**Finding the biaxial strain in the (0001) plane that gives BP (P-6m2) a chosen density**

The biaxial strain in the (0001) plane is adjusted until the density of BP (P-6m2) lies within 0.010 g/cm³ of 2.191 g/cm³. Each run uses LDA as implemented in SIESTA. The search is restricted to -2, -1, 0, +1 and +2 %, since runs are possible at these settings alone.

Starting at −2 %, the calculation returns 2.384 g/cm³. The last result was too high. The correction follows from the fact that stretching a crystal usually lowers its density. The next run was made at −1 %. This gave 2.333 g/cm³. Following a straight line through the two latest results, the target should lie near +1.8 %. The run is made at +2 % and yields 2.185 g/cm³. With this result, the target of 2.191 g/cm³ is met within the tolerance. The search is complete.